For BaAlGeH (P3m1), the volume per atom depends on the strain along [0001] under uniaxial stress. This search finds the strain along [0001] under uniaxial stress that gives a volume per atom of 19.82 Å³, within 0.01 Å³. The calculations are done with LDA in Quantum ESPRESSO 7.5. Runs are possible only at the following settings: -2.25, -1.5, -0.75 and 0 %.

The starting setting is -0.75 %. The calculated value there is 20.01 Å³. The current value is too high. It is known that stretching a crystal usually gives it more volume. The search therefore moves to -1.5 %, which gives 19.91 Å³. A straight line through the last two runs reaches the target at about -2.17 %. The nearest available setting is -2.25 %. The run at -2.25 % gives 19.82 Å³. The target of 19.82 Å³ is reached within the tolerance. The search stops after three runs.